The question was which of 10 crystals of space group P4/mmm had a mean nearest-neighbour distance of 2.5498 Å, within 0.0300 Å. We calculated the mean nearest-neighbour distance one candidate at a time, with r2SCAN in VASP. We already had the mean atomic mass of all candidates. Here it is.

| candidate | mean atomic mass (u) |
|---|---|
| Mg3ZnS4 | 33 |
| YMgNO | 36 |
| ZrTiSn2O6 | 47 |
| Cr5Mo3 | 68 |
| LaAl2BiO6 | 50 |
| ReW3 | 184 |
| HfAl2SnO6 | 45 |
| Cs2CdPbCl6 | 80 |
| Mn2AlCo4Ge | 56 |
| Sc5GaN6 | 32 |

The choice followed earlier results for crystals of space group P4/mmm. In these, the mean nearest-neighbour distance was mostly larger where the mean atomic mass was higher. We started with YMgNO. It gave 2.2575 Å. Too low. The next candidate needed a higher mean atomic mass. Cs2CdPbCl6 had 80 u and gave 2.8867 Å. Fitting a straight line to the last two results gave a mean atomic mass of about 56 u. The next run was on Mn2AlCo4Ge, with 56 u. The value was 2.4529 Å. The linear estimate gave a mean atomic mass of about 61 u. Cr5Mo3, at 68 u, was the nearest candidate left. Its result was 2.5460 Å. That was within the tolerance, so this crystal was the one sought. No more crystals were tried.